It is to be determined at which biaxial strain in its plane the minimum direct gap of WMoS4 (single layer) reaches 1.341 eV, within 0.020 eV. This is answered by calculations with PBE in VASP 6.6.1. Runs are possible at the following settings only: 0, +1, +2 and +4 %.

The search is started at 0 %, where 1.716 eV is found. With the first run made at a limit of the range and its value too high, settings on only one side are left for consideration. +2 % is selected next. The result is 1.512 eV. A straight line through the last two runs reaches the target at about +3.7 %. The nearest available setting, +4 %, is used next and gives 1.335 eV. The target is thereby met within the tolerance, so no further runs are made.